We look for the pressure that brings the density of TaVSe5 (I4mm) to 4.18 g/cm³ within 0.02 g/cm³, using PBE in SIESTA. Runs are possible at 1, 2, 3 and 4 GPa, and at no other setting.

The first run, at 4 GPa, gives 4.38 g/cm³. The current result is too high. We use the fact that pressure raises the density and choose 3 GPa as the next setting. This run gives 4.25 g/cm³. A straight line through the last two runs reaches the target at about 2.5 GPa. The nearest available setting, 2 GPa, gives 4.13 g/cm³. We find no setting that satisfies the tolerance. The target 4.18 g/cm³ falls between the results of the adjacent settings 2 GPa and 3 GPa. The nearer one is 2 GPa, at 4.13 g/cm³, and a straight line through both results crosses the target at about 2.4 GPa.

All runs from the steps above appear below, in the order of calculation.

```json
[
  {"pressure (GPa)": 4, "density (g/cm³)": 4.38},
  {"pressure (GPa)": 3, "density (g/cm³)": 4.25},
  {"pressure (GPa)": 2, "density (g/cm³)": 4.13}
]
```